We vary the strain along [100] under uniaxial stress for Ga2FeMoGe2 (P-4m2). The goal is a uniaxial stress of -1.227 GPa, within 0.100 GPa. The calculations use LDA in VASP 6.6.1. Settings in between cannot be run. The allowed settings are -1.6, -0.8, +0.8 and +1.6 %.

We start at -0.8 %. The result is -0.596 GPa. The last result was too high. The next step follows from the fact that more stretching needs more tensile stress. We therefore try -1.6 %. The run gives -1.248 GPa. The value lies within the tolerance. We stop after two runs.